Using MACE-MPA-0 in MACE, we search for the pressure that gives CoRuSi2 (P4/mmm) a change in volume per atom of -1.5 %, within 0.2 %. Calculations were possible only at 3, 6, 9 and 12 GPa.

Our first run is at 9 GPa, and it comes out at -3.0 %.
Since the value is too low and one run leaves the direction open, we add a run at 3 GPa, giving -1.1 %.
Since the results at 3 GPa and 9 GPa bracket the target, the next run is at 6 GPa, in between. The result is -2.1 %.
The settings 3 GPa and 6 GPa are neighbours, and the target of -1.5 % lies between their results, yet neither result falls within the tolerance. The closer of the two is 3 GPa, with -1.1 %. A straight line between the two results reaches -1.5 % at about 4.2 GPa.